For HgPb3Te3Se (Amm2), the share of Pb replaced by Sn that gives a volume per atom of 30.929 Å³, within 0.100 Å³, is sought with PBEsol calculations in VASP. Only the settings 0, 33.3, 66.7 and 100 % are available for runs.

The first run, at 0 %, gives 31.814 Å³. The first run used the extreme setting and gave a value that is too high, so only settings on one side remain. The next is 66.7 %, which gives 30.273 Å³. The last two runs, joined by a straight line, point to about 38 %. 33.3 % is the closest available and gives 30.928 Å³. That meets the target: at 33.3 %, the result is 30.928 Å³, against 30.929 Å³, after three runs.